For Pb4SeS3 (R-3m), the pressure is adjusted until the mean nearest-neighbour distance comes to 2.9972 Å, within 0.0050 Å. The mean nearest-neighbour distance is calculated with MACE-MPA-0 in MACE. Runs are available only at 0, 1.5, 3 and 6 GPa.

Run one is at 0 GPa and gives 3.0270 Å.

The last result was too high. The next setting was chosen on the side indicated by a known effect. That effect is that pressure usually brings the atoms closer together. With 1.5 GPa, the value is 2.9977 Å. The target is met at 1.5 GPa, with 2.9977 Å.